Calculations with PET-OMAD-S, run in UPET, can tell us at which biaxial strain in the (001) plane the density of BaHf2PbO6 (P4/mmm) comes to 9.51 g/cm³, within a tolerance of 0.02 g/cm³. The calculations can only be carried out at a fixed set of settings, namely -2.4, -1.6, -0.8 and 0 %.

A first calculation at 0 % yields 9.39 g/cm³.

The value so far is too low. Since stretching a crystal usually lowers its density, the next setting to try is −1.6 %, on the side this points to. It gives 9.62 g/cm³.

A straight line through the last two runs reaches the target at about −0.83 %. The nearest available setting is −0.8 %, which gives 9.51 g/cm³.

The target of 9.51 g/cm³ has now been reached closely enough, and the search finishes after three runs.